Which shear strain ε_xy gives Be2C (Fm-3m) a minimum direct gap of 3.73 eV, within 0.02 eV? Each run is a PBE calculation in the unnamed code. Only the settings 0, +0.29, +0.57, +0.86, +1.14, +1.43, +1.71 and +2 % are open for runs.

Run 1 at 0 % yields 4.14 eV.

The first run used a setting at one end of the available range, and its value came out too high. Only settings on one side remain, so the next run uses +1.14 %. It gives 3.86 eV.

The last two points put the target near +1.67 % on a straight line. Run at +1.71 %, the nearest available, gives 3.73 eV.

That is near enough to 3.73 eV, so the search ends after three runs.